Find the biaxial strain in the (010) plane that brings the minimum direct gap of Cu2SiS3 (Cmc2_1) to 1.15 eV within 0.01 eV. Calculations use PBEsol in GPAW 26.7.0. The crystal structures had previously been relaxed with r2SCAN. The runs are restricted to 0, +0.75, +1.5 and +2.25 %, and no other settings are available.

The first run, at 0 %, gives 1.38 eV.
The first run, at the outermost setting, gave a value that is too high. With that, the search can only move in one direction. Next comes +1.5 %, with a result of 1.23 eV.
A straight line through the last two runs reaches the target at about +2.30 %. The nearest available setting is +2.25 %, which gives 1.16 eV.
This falls within the tolerance, which ends the search.